Target: an electron affinity of 6.260 eV for GeO2 (rutile), within 0.010 eV. The setting varied is thickness of a film with (100) faces, and each run is carried out with PBEsol in the unnamed plane-wave code. Only the settings 6.6, 8.9, 11.1 and 13.3 Å are available for runs in this workflow.

A first calculation at 6.6 Å returns 6.071 eV. With the first run at the limit of the range giving too low a value, the remaining settings all lie on one side of it. Of these, 8.9 Å is taken next. The result is 6.179 eV. The step was not large enough. Going on to 11.1 Å gives 6.257 eV. This lies within the tolerance, so the search ends.